Tuning the mean nearest-neighbour distance of InAuSn (Amm2) by strain along [001] under uniaxial stress

Calculations with PBEsol in GPAW are used to find the strain along [001] under uniaxial stress at which InAuSn (Amm2) attains a mean nearest-neighbour distance of 2.8285 Å, to within 0.0004 Å. Runs can be carried out at -2, -1, 0, +1 and +2 %, and at no other setting.

The first run, at 0 %, gives 2.8321 Å. The value obtained so far is too high. Since stretching a crystal usually moves its atoms apart, the next run uses −1 %, which gives 2.8294 Å. The last step did not go far enough, so −2 % follows, with a result of 2.8283 Å. This satisfies the tolerance, which concludes the search.